# Which of the crystals of space group Fm-3m has the wanted formation energy?

Using PBEsol in VASP, I calculate the formation energy of one candidate at a time until one of 11 crystals of space group Fm-3m reaches -2.7603 eV/atom, within 0.1000 eV/atom.

For each candidate, the mean nearest-neighbour distance is known from earlier calculations and is given here.

```
candidate   mean nearest-neighbour distance (Å)
Sr3Li                                      3.90
LaNi2PbS6                                  2.43
Ba2YNbO6                                   2.21
MgMn6InC2                                  2.08
Nd2AlFeO6                                  2.01
Au3Si                                      2.79
K2AgRuF6                                   2.24
HfNbPb2O6                                  2.19
Sr2TaInO6                                  2.17
Rb2ScTlCl6                                 2.79
Cs2HfCl6                                   2.71
```

Within crystals of space group Fm-3m, the earlier data show that a larger mean nearest-neighbour distance usually means a higher formation energy. This guides which crystal I look at next.

1. I start with Rb2ScTlCl6, whose formation energy comes out as -1.8701 eV/atom.
2. That is too high, so I turn to a crystal with a smaller mean nearest-neighbour distance: LaNi2PbS6, whose mean nearest-neighbour distance is 2.43 Å. It gives -0.6161 eV/atom.
3. For LaNi2PbS6 the result went against the rule of thumb and away from the target. This tells me that more than the mean nearest-neighbour distance matters, and I go on with the search. To bring the value down, I go to a crystal with a smaller mean nearest-neighbour distance: Nd2AlFeO6 (2.01 Å). It gives -2.8245 eV/atom.

The search ends with Nd2AlFeO6, whose value of -2.8245 eV/atom meets the target of -2.7603 eV/atom.